## Matching a wanted longitudinal speed of sound within a set of crystals that contain magnesium

Among 10 crystals that contain magnesium, one was sought whose longitudinal speed of sound came to 5.97 km/s, to within 0.20 km/s. The candidates were calculated one by one with WC, using GPAW.

The values of the mean atomic mass, known in advance for each candidate, are collected below.

| candidate | structure | mean atomic mass (u) |
|---|---|---|
| MgTe | zinc blende | 75.95 |
| MgTe | wurtzite | 75.95 |
| Mg2Si | antifluorite | 25.56 |
| Mg2Pb | antifluorite | 85.27 |
| Mg2Sn | antifluorite | 55.77 |
| MgS | zinc blende | 28.18 |
| Mg2Ge | antifluorite | 40.41 |
| Mg2C | antifluorite | 20.21 |
| MgTiO3 | cubic perovskite | 24.03 |
| LiMg | CsCl type | 15.62 |

Earlier results for crystals that contain magnesium had shown that those with a higher mean atomic mass mostly had a lower longitudinal speed of sound, and this guided the choice.

Starting with MgS, the calculation gave 6.28 km/s. The result exceeded the target, and a candidate with a higher mean atomic mass was chosen, Mg2Ge at 40.41 u. This gave 5.97 km/s. This crystal matched the target, and the search was complete after two runs.